The target is a band gap of 0.649 eV for MoSeS (R3m), within 0.008 eV. I varied the biaxial strain in the (0001) plane and calculated each setting with PBE+D3(BJ) in GPAW 26.7.0. I can only run it at -2, -1, 0, +1 and +2 %.

I started at +2 %. That gives 0.585 eV. Since the first run already used a setting at the end of the range, there was nowhere to go but back. Its value had been too low. I moved to 0 %. That run gives 0.670 eV. The target is bracketed by 0 % and +2 %. A run at +1 %, between the two, gives 0.646 eV. That is close enough to the target of 0.649 eV, and I stopped there. For exactly 0.649 eV, interpolation between the runs gives about +0.88 %.

I have put every run in the table below, in order.

```
strain (%)  band gap (eV)
2                   0.585
0                   0.670
1                   0.646
```